## A screen of crystals that contain oxygen by exciton binding energy

Which of 11 crystals that contain oxygen had an exciton binding energy of 1.76 eV, within 0.04 eV? The exciton binding energy was calculated for one candidate at a time with HSE06+BSE in VASP. The atomic positions and cells came from an earlier relaxation with PBEsol.

The table below shows the energy of the first bright exciton for every candidate, taken from earlier calculations.

\begin{tabular}{lrr}
\hline
candidate & structure & first bright exciton (eV) \\
\hline
KTaO3 & R-3 & 4.65 \\
MgHfAl2O6 & R3 & 6.18 \\
LiO & C2/m & 4.15 \\
MgSc2HfO6 & R3 & 5.47 \\
MgV2O6 & C2/m & 2.55 \\
Mg2GeO4 & I-42d & 4.41 \\
ZrHfO4 & P2\_1/m & 5.18 \\
MgTa2O6 & C2/m & 4.86 \\
HfTiO4 & P2\_1/m & 4.12 \\
MgNb2O6 & C2/m & 4.43 \\
LiTaO3 & R3c & 4.89 \\
\hline
\end{tabular}

For crystals that contain oxygen, earlier results suggested that a higher energy of the first bright exciton usually meant a smaller exciton binding energy, so the search followed that lead.

The search began with HfTiO4, which gave 1.19 eV. The result fell short, so a crystal with a lower energy of the first bright exciton came next. MgV2O6, at 2.55 eV, gave 1.75 eV. With that result, the search had found its crystal after two runs.